A target maximum atomic spin moment among crystals of three elements

Among 9 crystals of three elements, I searched for one whose maximum atomic spin moment is 3.51 μB to within 0.10 μB. Each candidate was calculated separately with rVV10 in the unnamed code. For each candidate, the density of states at the Fermi level from earlier calculations is as follows.

```
candidate        DOS at the Fermi level (states/eV per atom)
Mn2AsBr (P3m1)                                           0.4
ReMoSe4 (P-6m2)                                          0.6
V3Se2S4 (P-3m1)                                          0.5
Re2SeS3 (P3m1)                                           0.8
MnFeCl4 (C2/m)                                           0.8
ReMoS4 (P-6m2)                                           0.9
Mn2PBr (P3m1)                                            0.5
Mn2PI (P3m1)                                             0.5
ReMoTe4 (P-6m2)                                          0.7
```

Among crystals of three elements, earlier results indicate that a higher density of states at the Fermi level usually comes with a smaller maximum atomic spin moment. This tells me which candidate to try. My first calculation was for Re2SeS3. It gave 0.24 μB. To bring the value up, I picked V3Se2S4, with a lower density of states at the Fermi level (0.5 states/eV per atom), and got 0.74 μB. The result is below the target. Next came Mn2AsBr, with a lower density of states at the Fermi level of 0.4 states/eV per atom, which gave 3.51 μB. This crystal is the one I was looking for.